Using GLLB-SC in GPAW, I searched for the pressure at which Sn3N4 (Fd-3m) has a minimum direct gap of 1.786 eV, within 0.040 eV. Before these runs, all structures were relaxed with r2SCAN. Keep in mind that calculations could only be done for 0, 3, 6, 9 and 12 GPa.

A first run at 0 GPa yields 1.419 eV.

With the first run at the end of the range already too low, the search could only move one way. Running 6 GPa gave 1.795 eV.

That matches 1.786 eV within tolerance, so the search is done.

Between the runs, an interpolation puts exactly 1.786 eV at roughly 5.86 GPa.